This section determines the biaxial strain in the (10-10) plane that gives BN (wurtzite) a mean nearest-neighbour distance of 1.5611 Å, within 0.0001 Å, from PBEsol calculations in VASP 6.6.1. The available settings are limited to -1, 0, +1 and +2 %.

We start at 0 % and obtain 1.5600 Å.
We know that stretching a crystal usually moves its atoms apart. As the present value is too low, the search continues with +2 % and obtains 1.5611 Å.
The search therefore ends after two runs, since the result falls within the tolerance.